# Which of the crystals of space group I4mm has the required mean nearest-neighbour distance

This search covers 10 crystals of space group I4mm. The goal is a mean nearest-neighbour distance of 2.6941 Å within 0.0100 Å, and candidates are calculated one after another using rev-vdW-DF2 in CP2K.

We already have the mean atomic mass for all candidates, as listed here.

| candidate | mean atomic mass (u) |
|---|---|
| TiCu2AgW | 93.3 |
| AlCoAg | 64.6 |
| MoSiGe | 65.6 |
| LaGa3Rh | 90.2 |
| HfPdBi | 164.6 |
| TaVSe5 | 89.5 |
| Hg2IBr | 152.0 |
| VSiGe | 50.6 |
| Hg2ICl | 140.9 |
| Hg2IF | 136.8 |

In earlier results for crystals of space group I4mm, candidates with a higher mean atomic mass mostly showed a larger mean nearest-neighbour distance. That trend guides the selection here. We start with AlCoAg. It gives 2.5070 Å. Too low. We move to a crystal with a higher mean atomic mass, namely TiCu2AgW (93.3 u), which gives 2.6955 Å. This is close enough to the target, and the search among the candidates ends here after two runs.